The goal is to find, among 10 crystals that contain cobalt, a crystal with a net spin moment per atom of 0.212 μB. A deviation of 0.050 μB is accepted. The net spin moment per atom of each candidate is computed separately with LDA in GPAW. Before these calculations, all structures had been relaxed with PBE. Earlier calculations provide one density of states near the Fermi level per candidate. The table lists these values.

| candidate | DOS within 0.2 eV of the Fermi level (states/eV per atom) |
|---|---|
| Co3Rh (Cmmm) | 1.425 |
| TiCoCuPd (P4mm) | 0.452 |
| CoRh (C2/m) | 1.758 |
| MnCoNi (P3m1) | 1.807 |
| Co4N (Pm-3m) | 1.421 |
| Co2NiIr (P3m1) | 1.381 |
| LuCo3P2 (P6/mmm) | 0.677 |
| Co2NiRh (Pmm2) | 1.118 |
| CoNiSn2 (P4/mmm) | 0.757 |
| TiCoCuPt (P4mm) | 0.503 |

For crystals that contain cobalt, earlier results link the density of states near the Fermi level and the net spin moment per atom. Where the density of states near the Fermi level is higher, the net spin moment per atom is mostly larger. This guides the selection.

We start with TiCoCuPt. The calculation gives 0.000 μB. The result falls short of the target. So we choose LuCo3P2, whose density of states near the Fermi level is higher at 0.677 states/eV per atom. Its result is 0.000 μB. The value is below the target. The next candidate needs a higher density of states near the Fermi level. CoNiSn2 has 0.757 states/eV per atom and gives 0.085 μB. This is too low. A crystal with a higher density of states near the Fermi level is next: Co2NiRh, with 1.118 states/eV per atom. It gives 1.171 μB. The search does not find the wanted crystal. Its density of states near the Fermi level is expected between 0.757 states/eV per atom and 1.118 states/eV per atom, according to the results and the guiding rule. No untried candidate has a density of states near the Fermi level in that interval. The best result so far belongs to CoNiSn2, with 0.085 μB. This conclusion rests on four runs in total.